In this exercise we look among 10 crystals that contain phosphorus for one with a transverse speed of sound of 4.57 km/s, within 0.06 km/s. The transverse speed of sound is calculated for one candidate at a time with PET-OMat-S in UPET 0.3.1. From earlier calculations we know the volume per atom of each candidate, and these values are collected in the table that follows.

| candidate | volume per atom (Å³) |
|---|---|
| Al3In3SbAs2P3 (Pm) | 25.711 |
| In4As3P (I-42m) | 28.826 |
| NaBiPI (R3m) | 30.104 |
| MgSnAsP (I2_12_12_1) | 27.022 |
| NbP (rock salt) | 16.498 |
| CdSnP2 (I-42d) | 26.217 |
| TaP (rock salt) | 16.169 |
| VMoP2 (P3m1) | 13.906 |
| Ga2B2Sb3P (Fmm2) | 21.522 |
| In4SbAs2P (Pmm2) | 30.398 |

For crystals that contain phosphorus, earlier results suggest that a larger volume per atom mostly goes with a lower transverse speed of sound. This trend helps us decide which candidate to try next.

We begin the search with In4As3P, obtaining a transverse speed of sound of 2.30 km/s. Since we are below the target, the next candidate should have a smaller volume per atom. We choose VMoP2, whose volume per atom is 13.906 Å³, and get 4.57 km/s. That makes this crystal the one sought, and no further candidates need to be checked.